Setting the mean nearest-neighbour distance of W (bcc) by thickness of a film with (110) faces

For W (bcc), we look for the thickness of a film with (110) faces that brings the mean nearest-neighbour distance to 2.6840 Å, to within 0.0020 Å, using spline MEAM calculations in LAMMPS. Runs can be done only at 6.7, 11.2, 15.6 and 20.1 Å, and at no other settings.

The first run, at 15.6 Å, gives 2.7130 Å. That is above the target, and a single run does not show which way to move, so a second run is made at 20.1 Å. It gives 2.7235 Å. Wrong direction. The next run goes to the other side, to 6.7 Å, and gives 2.6829 Å. That falls within tolerance, which finishes the search in three runs.